Using PBE+D3(BJ) in VASP 6.6.1, I searched for the biaxial strain in the (0001) plane at which TiS2 (CdI2 type) has a density of 3.292 g/cm³, within 0.020 g/cm³. I can only run the calculation at the following settings: -3, -1.5, 0, +1.5 and +3 %.

At 0 %, the first run gives 3.458 g/cm³. The current value is too high. From physics, stretching a crystal usually lowers its density. The next setting is therefore +3 %, and there the value is 3.297 g/cm³. With this result the search is finished, after two runs in total.